Choosing the share of As replaced by P for a target volume per atom in AlAs (zinc blende)

We want to know at what share of As replaced by P the volume per atom of AlAs (zinc blende) comes to 21.06 Å³, give or take 0.10 Å³. To find out, we run LAK in VASP 6.6.1. The settings we are able to run are 0, 25, 50, 75 and 100 %, and no others.

The first setting is 100 %, which gives 20.76 Å³. The first run, at the outermost setting, gave a value that is too low. With that, the search can only move in one direction. Next comes 50 %, with a result of 22.10 Å³. Since the target falls between the runs at 50 % and 100 %, the next run is at 75 %, between the two. The result is 21.41 Å³. The target of 21.06 Å³ lies between the results for the neighbouring settings 75 % and 100 %, but neither result is within the tolerance. The closer of the two is 100 %, with 20.76 Å³. A straight line between the two results reaches 21.06 Å³ at about 88 %.